We seek the biaxial strain in the (111) plane at which the band gap of BaSnO3 (cubic perovskite) comes to 1.143 eV, within 0.020 eV. Each run is a calculation with PBEsol in the unnamed code. Only the settings -3, -2, -1 and 0 % can be computed.

A first calculation at -3 % gives 1.250 eV. With the first run at the edge of the range and its value too high, one side of the range is closed. The next run is at -2 %. Its value is 1.139 eV. This meets the target of 1.143 eV within the tolerance. The search stops after two runs. Interpolation puts the setting for exactly 1.143 eV at about -2.04 %.